The following runs, performed with PET-OMat-S in UPET, seek the biaxial strain in the (11-20) plane that brings the volume per atom of SiC (R3m) to 10.66 Å³, with a tolerance of 0.04 Å³. Calculations are available only at the following settings: -2, -1, 0, +1 and +2 %.

The search begins at -2 %, where the result is 10.14 Å³.

So far the result is too low. It is known that stretching a crystal usually gives it more volume. The search therefore moves to -1 %, which yields 10.31 Å³.

Linear estimation from the two latest results suggests a setting of about +1.1 %. The nearest one available, +1 %, returns 10.66 Å³.

This is close enough to the target of 10.66 Å³ to satisfy the tolerance. The search therefore ends, having required three runs.